## Tuning the elastic constant C12 of Cu3Au (Cu3Au type) by pressure

Runs with PBEsol in Quantum ESPRESSO 7.5 are used to find the pressure at which Cu3Au (Cu3Au type) reaches an elastic constant C12 of 172.74 GPa. A deviation of up to 3.00 GPa is accepted. Calculations can be done for 0, 4, 8 and 12 GPa and for no other setting.

A run at 0 GPa comes first. It gives 152.67 GPa.

The first run at an extreme setting gave a value that was too low. This leaves settings on one side only. We therefore try 8 GPa. The result is 189.28 GPa.

A straight line through the last two runs reaches the target at about 4.4 GPa. The nearest available setting is 4 GPa. It gives 170.81 GPa.

This falls within the tolerance of the target value, 172.74 GPa. The search ends after three runs.